**Identification of a crystal with a specified density among crystals that contain silicon**

Among 13 crystals that contain silicon, one with a density of 7.358 g/cm³, within 0.200 g/cm³, is sought. The density is calculated for one candidate at a time at the PBE level with VASP.

Known values of the mean atomic mass are given for all candidates in the following table.

```
candidate             mean atomic mass (u)
SnSiO4 (I-4)                            35
Si9Sn (I-4m2)                           37
Hf2TiNbSi4 (Pmmm)                       76
ZnSiO3 (Ibam)                           28
V6PdSi (Pm-3)                           55
Ti4NiPt3Si8 (Pm)                        66
ZrWSi2O8 (Pm)                           38
Si10GeC (Cm)                            30
Hf4Ni4Si3Ge (P-43m)                     92
TiVSi2 (Cmmm)                           39
Si2SnO6 (C2/c)                          30
VMnFe2Co2Si2 (P-4m2)                    49
Mg2SiO4 (I-42d)                         20
```

The choice of candidates is guided by earlier results for crystals that contain silicon, in which those with a higher mean atomic mass mostly show a higher density. Calculation of the first candidate, Si2SnO6, gives 3.965 g/cm³. Since this result is too low, a crystal with a higher mean atomic mass is selected next: Ti4NiPt3Si8, with 66 u, which gives 7.175 g/cm³. This result is within the tolerance, so this crystal was identified as the one sought.